For WS2 (single layer), the strain along a shortest lattice vector under uniaxial stress is sought at which the mean nearest-neighbour distance comes to 2.4364 Å within 0.0008 Å. The runs use PBE in VASP. Calculations are available only at the following settings: 0, +1.5, +3 and +6 %.

A first run is made at 0 %. It gives 2.4280 Å.

Because stretching a crystal usually moves its atoms apart and the value so far is too low, +3 % is the setting to try next. It gives 2.4363 Å.

With this value inside the tolerance, the search is complete after two runs.